## The pressure at which ZnSiN2 (P3m1) reaches a target minimum direct gap

For ZnSiN2 (P3m1), the pressure is to be found at which the minimum direct gap comes to 1.869 eV ± 0.020 eV. Each setting is calculated with G0W0@PBEsol in VASP. All calculations start from structures that were relaxed earlier with PBE. Calculations are available only at the following settings: 0, 3, 6 and 9 GPa.

A first calculation at 6 GPa returns 1.989 eV.

A second run at 3 GPa is needed, as the value is too high and one point alone cannot show which way to go. It yields 1.878 eV.

The deviation from the target is now within the tolerance. The search therefore ends after two runs.